Search among crystals that contain gallium for a target maximum atomic spin moment

Starting from 8 crystals that contain gallium, candidates were calculated one by one with PBEsol in GPAW 26.7.0 to find one with a maximum atomic spin moment of 0.81 μB, within 0.10 μB.

The table below lists the density of states near the Fermi level of the candidates, taken from earlier calculations.

| candidate | structure | DOS within 0.2 eV of the Fermi level (states/eV per atom) |
|---|---|---|
| MnGaSe2I | P2/m | 0.31 |
| CrGaF5 | Immm | 0.18 |
| Ga2NiSe2S2 | C2 | 0.51 |
| Ti3Ga | Fm-3m | 1.23 |
| Ga2Fe3Mo3 | R-3m | 0.73 |
| MnGa2Cu | P4/mmm | 0.38 |
| GaFe | CsCl type | 1.15 |
| Sc2GaCo | P4/mmm | 0.51 |

The choice of the next candidate was guided by earlier results for crystals that contain gallium: in these, a higher density of states near the Fermi level was mostly found together with a smaller maximum atomic spin moment.

1. The first candidate was MnGaSe2I, with a maximum atomic spin moment of 3.95 μB.
2. Since the value was too high, Ti3Ga was calculated next, as its density of states near the Fermi level of 1.23 states/eV per atom was higher. The result was 0.66 μB.
3. A straight line through the last two results put the target at a density of states near the Fermi level of about 1.19 states/eV per atom. Of the crystals left, GaFe came nearest (1.15 states/eV per atom), and it gave 0.72 μB.

The search ended here, since this crystal was the one being looked for.